**The mean nearest-neighbour distance across crystals that contain indium and the search for a target value**

The question: which of 9 crystals that contain indium has a mean nearest-neighbour distance of 2.422 Å, within 0.020 Å? The mean nearest-neighbour distance is calculated with PBEsol in GPAW 26.7.0, one candidate at a time.

Each candidate's mean atomic mass is known in advance, as follows:

| candidate | structure | mean atomic mass (u) |
|---|---|---|
| KGa2In2 | I4/mmm | 82 |
| Ga3InSb4 | Amm2 | 101 |
| VInO4 | I4_1/a | 38 |
| AlIn3As4 | P-43m | 84 |
| GaIn2P3 | Cmc2_1 | 65 |
| In8SeS7 | Cm | 76 |
| InN | WC type | 64 |
| InAg | P3m1 | 111 |
| ScInSeS | R3m | 68 |

The trend holds within crystals that contain indium. Earlier results link a higher mean atomic mass to a larger mean nearest-neighbour distance in most cases. So the mean atomic mass guides the choice. We calculate InN first. Its mean nearest-neighbour distance is 2.355 Å. We are below the target. We pick a crystal with a higher mean atomic mass. That is GaIn2P3, with 65 u, and it gives 2.429 Å. This crystal is the one sought. The search took two runs.